Adjustment of shear strain between [010] and [001] to set the mean nearest-neighbour distance of TiSi (Pnma)

The aim was to find the shear strain between [010] and [001] at which the mean nearest-neighbour distance of TiSi (Pnma) reached 2.4431 Å, within 0.0010 Å. This was answered with PET-OMAD-S calculations in UPET. Runs were possible only at the following settings: 0, +1.5, +3 and +4.5 %.

The search began at +3 %, which gave 2.4530 Å. The result exceeded the target, but a single run gave no direction. A second run at +1.5 % gave 2.4596 Å. A linear estimate from the last two runs put the target at about +5.2 %. The run was made at +4.5 %, the nearest available, and gave 2.4424 Å. The value lay within the tolerance, which ended the search.